Below, the pressure is varied for LaY (WC type) until its volume per atom lies within 0.3 Å³ of 30.7 Å³. The calculations were done in Quantum ESPRESSO with LDA. Results can be looked up for the settings 0, 2, 4 and 8 GPa, but not for any intermediate setting.

We start at 0 GPa, which gives 31.4 Å³.

Given that the value is too high and that pressure lowers the volume per atom, the appropriate next setting is 2 GPa. It yields 29.9 Å³. Neither 0 GPa nor 2 GPa, which are adjacent settings, gives a result within the tolerance, although 30.7 Å³ falls between their results. Of the two, 0 GPa is closer, with 31.4 Å³. A linear estimate places the crossing at about 0.9 GPa.